Target electron affinity within films with (10-10) faces

Target: an electron affinity of 1.6 eV within 0.1 eV, among 9 films with (10-10) faces. Each candidate is calculated in turn with PBE+D3(BJ) in VASP. Before these calculations, all structures were relaxed with PBE. Earlier calculations give the band gap of each candidate:

\begin{tabular}{lrrr}
\hline
candidate & crystal structure & film & band gap (eV) \\
\hline
GaP(10-10) & wurtzite & 10.1 Å & 1.5 \\
ZnO(10-10) & wurtzite & 5.7 Å & 1.3 \\
GaN(10-10) & wurtzite & 8.4 Å & 1.5 \\
SiC(10-10) & wurtzite & 5.4 Å, H-capped & 3.4 \\
MgZnO2(10-10) & R-3m & 5.3 Å & 1.0 \\
AlAs(10-10) & wurtzite & 3.5 Å & 2.4 \\
CdS(10-10) & wurtzite & 3.6 Å & 2.0 \\
Si5SnC6(10-10) & P31m & 14.3 Å & 1.7 \\
AlN(10-10) & P6\_3/mmc & 5.7 Å & 1.8 \\
\hline
\end{tabular}

The search is guided by earlier results for films with (10-10) faces: where the band gap is larger, the electron affinity is mostly smaller.

Candidate 1 is AlAs(10-10), with an electron affinity of 3.2 eV. The value is above the target, so the next candidate has a larger band gap. This is SiC(10-10) (3.4 eV), which gives 1.6 eV. Match found after two runs: this crystal meets 1.6 eV within tolerance.